### How to find the strain along [111] under uniaxial stress that gives SiGe (zinc blende) a wanted density

Using PBEsol in VASP 6.6.1, we calculate the density of SiGe (zinc blende) at several settings of the strain along [111] under uniaxial stress, looking for the one that gives 3.913 g/cm³ within 0.005 g/cm³. Runs are available at -2, -1, 0, +1 and +2 % and at no other settings.

Our starting point is 0 %, which gives 3.938 g/cm³.

It helps to recall that stretching a crystal usually lowers its density. With the value too high, this points us toward +1 %, which gives 3.911 g/cm³.

This is within the tolerance of the target, so the search ends here after two runs.

If we interpolate between our runs, the setting that gives exactly 3.913 g/cm³ is about +0.93 %.